Adjustment of the lattice parameter c of B6PN5 (R32) by pressure

The following runs, performed with rev-vdW-DF2 in Quantum ESPRESSO, seek the pressure that brings the lattice parameter c of B6PN5 (R32) to 18.813 Å, with a tolerance of 0.080 Å. Calculations are available only at the following settings: 0, 1, 2 and 4 GPa.

The first run, at 0 GPa, gives 20.469 Å.

So far the result is too high. It is known that pressure usually shortens the lattice parameters. The search therefore moves to 2 GPa, which yields 19.474 Å.

A straight line through the last two runs reaches the target at about 3.3 GPa. The nearest available setting is 4 GPa, which gives 18.837 Å.

The deviation from the target is within the tolerance, and the search stops here.